The task is to find the share of S replaced by Te that brings the formation energy of MgCdS2 (Cm) to -1.112 eV/atom, within 0.020 eV/atom, using r2SCAN in the unnamed code. Before guessing, remember that the setting can only be 0, 25, 50, 75 and 100 %, because those are the runs we are able to do.

We start at 50 % and get -1.016 eV/atom. Higher than we want. A single run can't show the direction, so we take 25 % next and get -1.103 eV/atom. That is within the tolerance, so we stop.